Calculations with WC in FLEUR MaX-R8.1 were used to find the biaxial strain in the (11-20) plane that brings the minimum direct gap of GaN (wurtzite) to 1.430 eV within 0.020 eV. The structures used in these calculations had previously been relaxed with PBE. Calculations are available only at -1.2, 0, +1.2 and +2.4 %.

At 0 %, the first calculation yields 1.642 eV.

Since the result exceeds the target and one run does not indicate the direction, a second calculation was made at +2.4 %. It yields 1.232 eV.

The last two results, connected by a straight line, meet the target at about +1.2 %. At +1.2 %, the closest available setting, the result is 1.440 eV.

With this result inside the tolerance, the search is complete. It required three runs.